Searching among crystals that contain lithium for a chosen mean nearest-neighbour distance

To find which of 11 crystals that contain lithium reaches a mean nearest-neighbour distance of 1.94 Å within 0.03 Å, candidates are calculated in turn with SevenNet-0 in SevenNet. Each candidate's mean atomic mass, which is already available, is given in the table below.

| candidate | structure | mean atomic mass (u) |
|---|---|---|
| LiTi2BiO6 | P4/mmm | 40.76 |
| Li2HgSiTe4 | I-42m | 94.12 |
| LiTaNbInN4 | I-4m2 | 56.46 |
| LiHf2AlO6 | P4/mmm | 48.69 |
| LiHf2GaO6 | P4/mmm | 52.96 |
| LiAgCl2 | Pmn2_1 | 46.43 |
| Li3Co2AgO6 | C2/m | 28.55 |
| LiLu2Pt | Heusler | 137.99 |
| LiNbO3 | C2/m | 29.57 |
| LiAlSi2O6 | C2/c | 18.61 |
| Li2NbVO6 | Amm2 | 25.37 |

Previous work on crystals that contain lithium indicates that a higher mean atomic mass usually accompanies a larger mean nearest-neighbour distance. This relation helps decide which candidate to try next. The search starts with Li2NbVO6. Its calculated mean nearest-neighbour distance is 1.85 Å. To raise the value toward the target, we move to a higher mean atomic mass with LiNbO3, whose mean atomic mass is 29.57 u. Its result is 2.01 Å. Since the last result is too high, Li3Co2AgO6 is chosen next for its lower mean atomic mass of 28.55 u. The calculation gives 1.94 Å. Its result matches the target of 1.94 Å within the tolerance, so the search stops after three runs with this crystal.